At what strain along [001] under uniaxial stress does the Fermi velocity of TiN (rock salt) reach 7.47 ×10⁵ m/s, within 0.01 ×10⁵ m/s? Calculations with r2SCAN+D3(BJ)-ATM in the unnamed plane-wave code answer this question. Only the settings -2, -1, 0, +1 and +2 % can be computed.

Starting at 0 %, we obtain 7.40 ×10⁵ m/s. This is too low. One run does not show which way to go, so a second run follows at −2 %. It gives 7.48 ×10⁵ m/s. This value is close enough to the target of 7.47 ×10⁵ m/s. No further run is needed. Interpolation puts the setting for exactly 7.47 ×10⁵ m/s at about −1.75 %.